## Which of the crystals that contain cadmium reaches the wanted formation energy

The search covers 11 crystals that contain cadmium and looks for a formation energy of -0.4256 eV/atom, allowing 0.0300 eV/atom. Candidates are calculated singly with PET-OMat-S+D3(BJ), using UPET.

The table below gives the mean atomic mass of each candidate, which is available before the search begins.

| candidate | structure | mean atomic mass (u) |
|---|---|---|
| Zn2CdHgTe2Se2 | Pmm2 | 107 |
| MgCdCl4 | P2/m | 46 |
| Mg3CdSe4 | P-43m | 63 |
| Cd4Te3S | Pmm2 | 108 |
| Cd3Hg3Te4S2 | Pm | 126 |
| ZnCd3Te2SeS | Pm | 96 |
| CdHgSeS | R3m | 106 |
| ZnAl4CdSe8 | C2 | 66 |
| Cd5PbTeS5 | Cm | 88 |
| Cd5TeSeS3 | Imm2 | 86 |
| CdHg3Cl8 | P-42m | 83 |

For crystals that contain cadmium, a higher mean atomic mass has mostly been found together with a higher formation energy in earlier results. The search uses this to decide which candidate to calculate next.

1. The first calculation, for Cd3Hg3Te4S2, yields -0.2550 eV/atom.
2. Since the result lies above the target, a crystal with a lower mean atomic mass is taken next: Zn2CdHgTe2Se2, at 107 u, which gives -0.3760 eV/atom.
3. A linear estimate based on the last two results points to a mean atomic mass of about 99 u, so ZnCd3Te2SeS, whose mean atomic mass of 96 u is nearest among those left, is calculated next. It gives -0.4337 eV/atom.

This crystal is therefore the one the search was looking for, and the search ends after three runs.